We look among 11 crystals of space group P3m1 for one with a formation energy of −1.12 eV/atom, within 0.05 eV/atom. The formation energy is calculated with PBEsol in the unnamed plane-wave code, one candidate after another. The mean atomic mass of each candidate is already known and is listed in the table below.

```
candidate     mean atomic mass (u)
InAu2PdSb                      147
ScAlInN3                        38
Hg3Pb3Te4Se2                   158
TiTa2NbN4                       70
Al3SbAsP                        51
MgHg7O8                         97
TiCdN2                          47
Al6PN5                          22
InCu2Au                        110
Zn2Cd2TeS3                      72
AlWAsC                          74
```

For crystals of space group P3m1, earlier results indicate that the formation energy is mostly higher where the mean atomic mass is higher. The choice of candidates follows this trend. We begin with Al3SbAsP, whose formation energy comes out at −0.32 eV/atom. Since the value is too high, we choose Al6PN5, which has a lower mean atomic mass of 22 u. The calculation yields −1.15 eV/atom. The result agrees with the target within the tolerance, so the search ends with this crystal.